Finding the pressure at which W (bcc) reaches a chosen volume per atom

Calculations with GFN1-xTB in tblite are used to find out which pressure brings the volume per atom of W (bcc) to 16.2 Å³, to within 0.1 Å³. Calculations can only be carried out at the following settings: 0, 5, 10 and 20 GPa.

The search starts at 0 GPa, where the result is 17.1 Å³. The current result is too high. From physics it is known that pressure lowers the volume per atom. Following this, the next run used 5 GPa and gave 16.8 Å³. The direction was right, but the step was not large enough, so 10 GPa is tried next and gives 16.6 Å³. Drawing a straight line through the last two results puts the target at about 20.0 GPa. The closest available setting is 20 GPa, and there the value is 16.1 Å³. Since this lies within the tolerance, no further runs are needed.